The aim is to find the biaxial strain in the (001) plane at which the mean nearest-neighbour distance of MgAuSb (half-Heusler) reaches 2.789 Å, within 0.001 Å. Calculations with PET-OMAD-S in UPET answer this. The set of possible settings was limited to -2, -1, 0, +1 and +2 %.

The first run, at -2 %, gives 2.784 Å. The value obtained so far is too low. Since stretching a crystal usually moves its atoms apart, the search moves to 0 %. This run gives 2.794 Å. By a linear estimate, the target lies at roughly -1.0 %. The run is made at -1 %, the nearest available setting. It returns 2.789 Å. The result falls within the tolerance. In total, the search took three runs.